# Adjustment of the strain along [010] under uniaxial stress for a chosen transverse strain of Li4Nb3Mn3Te2O16 (Cm)

This section determines the strain along [010] under uniaxial stress at which Li4Nb3Mn3Te2O16 (Cm) has a transverse strain of −0.72 %, to within 0.07 %, using r2SCAN calculations in the unnamed code. Only a fixed set of settings could be run, namely -2.4, -1.2, +1.2 and +2.4 %.

The first run, at −1.2 %, gave 0.31 %. The last result was too high, and because a crystal that is stretched in one direction usually shrinks across it, the following run used +2.4 %. It returned −0.70 %. Since this value lies within the tolerance, no further runs were needed, and the search took two runs in total.